Finding a crystal with the right Young's modulus among crystals of space group Imm2

The question here is which of 10 crystals of space group Imm2 has a Young's modulus of 86 GPa, within 7 GPa. We calculate the Young's modulus one candidate at a time with PBE in CP2K 2026.2.

Each candidate's formation energy is already known from earlier calculations, and the table collects them:

| candidate | formation energy (eV/atom) |
|---|---|
| GaIn2AsN2 | -0.04 |
| SiGe9 | 0.01 |
| GaIn2AsP2 | -0.30 |
| TaNbP2 | -1.01 |
| Si3GeSn2 | 0.15 |
| Al2GaAsP2 | -0.54 |
| Ta2AsP | -0.75 |
| Ge9Pb | 0.07 |
| Ge3Sn3Pb4 | 0.17 |
| AlGaInP3 | -0.43 |

We can use a trend from earlier results: among crystals of space group Imm2, when the formation energy goes up, the Young's modulus mostly goes down. So when the Young's modulus should be lower, we pick a candidate whose formation energy is higher. The first candidate is Ta2AsP, which gives 272 GPa. The result exceeds the target. The next choice, Ge3Sn3Pb4, has a higher formation energy of 0.17 eV/atom and gives 41 GPa. From the last two results, a straight line says we need a formation energy of roughly -0.01 eV/atom. Among the remaining crystals, SiGe9 is nearest with 0.01 eV/atom. Its result is 112 GPa. The linear estimate from the last two results is a formation energy of about 0.07 eV/atom. We take Ge9Pb (0.07 eV/atom), the closest one left, and get 88 GPa. So this crystal is the one we wanted, and we are done.